The target is a bulk modulus of 117.3 GPa, within 5.0 GPa. The candidates are 12 crystals of space group P-6m2. They are calculated one after the other with PBEsol in the unnamed code. For each candidate, the mean nearest-neighbour distance is known from earlier calculations. The table shows these values.

| candidate | mean nearest-neighbour distance (Å) |
|---|---|
| HfNb2WN4 | 2.1716 |
| TiAl2Cu | 2.6290 |
| SrCdSi | 2.8559 |
| AlAg | 2.7825 |
| LaSc7 | 3.2272 |
| Sc2GaN3 | 2.0786 |
| LaPtSb | 2.8627 |
| In2Ni3Sn | 2.6029 |
| CdAgN | 2.1243 |
| TiNbAlC | 2.3030 |
| Y2AgAuO4 | 2.0786 |
| La6InAg | 3.3015 |

We rely on a trend seen in crystals of space group P-6m2. There, the bulk modulus is mostly lower when the mean nearest-neighbour distance is larger. The trend applies only to crystals of space group P-6m2.

The first candidate is AlAg. Its bulk modulus comes out at 100.1 GPa.

Since the result is too low, the next choice is In2Ni3Sn, with a smaller mean nearest-neighbour distance of 2.6029 Å. The calculation gives 124.4 GPa.

A straight line through the two latest results hits the target at a mean nearest-neighbour distance of roughly 2.6554 Å. The best match left is TiAl2Cu with 2.6290 Å. Its value is 118.2 GPa.

Its result lies within the tolerance of the target value, 117.3 GPa. This crystal is the one sought.